## Finding the pressure that gives InAuO (Cmme) a desired lattice parameter a

Calculations with r2SCAN in VASP 6.6.1 are used to determine the pressure at which InAuO (Cmme) reaches a lattice parameter a of 6.05 Å, allowing a deviation of 0.01 Å. Calculations are available only at 0, 3, 6, 9 and 12 GPa, so the answer can be given only in terms of these settings.

The search begins at 0 GPa, where the calculation yields 6.16 Å.

It is established that pressure usually shortens the lattice parameters. As the value found up to this point is too high, the search continued at 6 GPa, where the calculation gave 6.05 Å.

No further calculation is required, as this result already lies within the tolerance.